At which strain along [11-20] under uniaxial stress does the volume per atom of SrPbCl4 (R-3m) reach 29.600 Å³, within 0.020 Å³? We answer this with PBE calculations in the unnamed plane-wave code. The settings available for the runs are 0, +1.5, +3 and +4.5 %, and no others.

The first run, at +1.5 %, gives 29.330 Å³.
The current value is too low. From physics, stretching a crystal usually gives it more volume. That points us to +4.5 %, and the run gives 29.591 Å³.
This meets the target of 29.600 Å³ within the tolerance. The search is complete.